## The birefringence of CuPN2 (I-42d) as a function of strain along [001] under uniaxial stress

Using r2SCAN+D4 in the unnamed plane-wave code, I searched for the strain along [001] under uniaxial stress that brings the birefringence of CuPN2 (I-42d) to -0.054, within 0.001. Before these calculations, the crystal structures were relaxed with r2SCAN. Runs can be done at -3.6, -2.4, -1.2 and 0 % and at no other setting.

I started at 0 %, which gave -0.030.
Starting from the extreme setting gave a result above the target, so there was only one direction left to go. I moved to -1.2 %, and the result was -0.038.
Following a straight line through the last two runs leads to about -3.6 %. The nearest available setting, -3.6 %, gave -0.054.
With -0.054 at -3.6 %, the target of -0.054 is met. The search took three runs.

I collect all the runs from this section in the following table, in the order in which they were made.

```
strain (%)  birefringence, extraordinary less ordinary index
0                                                     -0.030
-1.2                                                  -0.038
-3.6                                                  -0.054
```